Target minimum direct gap in films that contain oxygen: a candidate search

The question is which of 9 films that contain oxygen has a minimum direct gap of 4.727 eV, within 0.090 eV. The minimum direct gap is calculated for one candidate at a time with r2SCAN in the unnamed code. The following table lists the previously calculated mean nearest-neighbour distance of each candidate.

```
candidate          crystal structure                     film  mean nearest-neighbour distance (Å)
NaNbO3(11-20)                    R3c                    5.5 Å                               1.9685
In2CO(11-20)                    P3m1                    3.7 Å                               2.0874
SiO2(100)                     rutile                   12.7 Å                               1.7370
Ga2O3(100)                      Pbcn                   14.7 Å                               1.9115
GaInO3(0001)                     R-3                    9.4 Å                               1.9795
Zr5Ti5Se2O18(100)                  –  10 Å, Se at the surface                               1.9676
ZrTiO4(100)                   Pmn2_1                    3.9 Å                               1.8377
CdSO4(100)                    Pmn2_1                    6.5 Å                               1.6011
Hf2N2O(100)                     C2/m                   11.1 Å                               2.0784
```

Previous results on films that contain oxygen were used as a guide. For these, a larger mean nearest-neighbour distance has mostly been accompanied by a smaller minimum direct gap.

The search begins with GaInO3(0001). Its minimum direct gap comes out as 2.469 eV. The value is too low. A candidate with a smaller mean nearest-neighbour distance, SiO2(100) at 1.7370 Å, was calculated next and yields 5.617 eV. The linear estimate based on the last two points gives a mean nearest-neighbour distance of about 1.8056 Å. Among the candidates not yet calculated, ZrTiO4(100) is closest at 1.8377 Å. It gives 4.709 eV. With the target of 4.727 eV matched within tolerance, the search ends at this crystal after three runs.